Which of the crystals that contain gallium has the wanted maximum zone-centre phonon frequency without LO shift

The task is to find, among 14 crystals that contain gallium, a crystal whose maximum zone-centre phonon frequency without LO shift is 393.6 cm⁻¹ within 20.0 cm⁻¹. Calculations with SevenNet-l3i5 in SevenNet treat one candidate after another. For every candidate, the mean atomic mass is known in advance:

```
candidate         mean atomic mass (u)
GaPd5Pb (R3m)                   115.57
SrTiGaIr (F-43m)                 99.36
Al2GaInSe6 (R3)                  71.23
GdGaO3 (C2/m)                    54.99
AlGaIn3P5 (Cm)                   59.60
YScGaN3 (P3m1)                   40.93
Ga2In3As5 (Imm2)                 85.85
Ga5AsP4 (R3m)                    54.74
AlGaIn2S5O (Cm)                  50.26
YScGaN3 (Imm2)                   40.93
LiGa (Fd-3m)                     38.33
GaN (rock salt)                  41.87
GdGa2InO6 (Cm)                   50.75
Al5GaN6 (R3)                     24.06
```

The choice of candidate follows a pattern seen earlier for crystals that contain gallium. Where the mean atomic mass is higher, the maximum zone-centre phonon frequency without LO shift is mostly lower.

1. First comes GdGaO3, whose maximum zone-centre phonon frequency without LO shift is 668.0 cm⁻¹.
2. Too high. The next candidate should have a higher mean atomic mass, so we take Ga2In3As5 (85.85 u). Its result is 224.6 cm⁻¹.
3. A straight line through the last two results puts the target at a mean atomic mass of about 74.09 u. Of the remaining candidates, Al2GaInSe6 comes nearest, with 71.23 u, and it gives 268.8 cm⁻¹.
4. Since the value falls short of the target, AlGaIn3P5 follows, with a lower mean atomic mass of 59.60 u. It yields 403.5 cm⁻¹.

That settles the search: this crystal is the one wanted.